At which biaxial strain in the (0001) plane does WMoSe2S2 (P3m1) reach a band gap of 0.683 eV, within 0.007 eV? LDA calculations in FLEUR answer this. Each structure was first relaxed with PBE+D3(BJ). Runs can be made at -4.5, -3, -1.5 and 0 % only.

Start at -4.5 %, which gives 0.805 eV. With the extreme setting the value is too high, which leaves settings on one side only. -3 % comes next and gives 0.745 eV. A linear estimate puts the target at about -1.5 %, so -1.5 % is next and gives 0.701 eV. Going on in the same direction, the run at 0 % gives 0.668 eV. Neither -1.5 % nor 0 %, adjacent settings whose results straddle 0.683 eV, is within the tolerance. The nearer result is that of 0 %, 0.668 eV, and interpolating between the two gives roughly -0.7 %.